**Searching crystals that contain chlorine for a given density**

Which of 12 crystals that contain chlorine has a density of 2.06 g/cm³, within 0.10 g/cm³? The density is calculated for one candidate at a time with r2SCAN+D4 in the unnamed plane-wave code. The candidates and their known mean atomic masses appear in the table.

```
candidate           mean atomic mass (u)
CaCl2 (Pnnm)                       36.99
RbCl (rock salt)                   60.46
CsCl (rock salt)                   84.18
Bi2SCl2O (P-4m2)                   89.49
Cs4Br3Cl (Im-3m)                  100.85
CuHClF (R3m)                       29.75
As2H2C9S2Cl2 (P-1)                 23.23
KClO3 (P2_1/m)                     24.51
AgCl (rock salt)                   71.66
KCl (rock salt)                    37.27
Rb4Br3Cl (Im-3m)                   77.13
RbClO3 (R3m)                       33.78
```

For crystals that contain chlorine, previous results link the two properties. A higher mean atomic mass usually comes with a higher density. This guides the choice.

1. For Cs4Br3Cl, the first candidate, the calculation yields 4.32 g/cm³.
2. The next candidate, RbCl, has a lower mean atomic mass of 60.46 u, since the last result was too high. It gives 2.81 g/cm³.
3. The last two results define a straight line. It reaches the target at a mean atomic mass of roughly 40.40 u, so KCl, at 37.27 u, is next. Its value is 2.01 g/cm³.

This value is close enough to the target of 2.06 g/cm³. The search among the crystals ends here.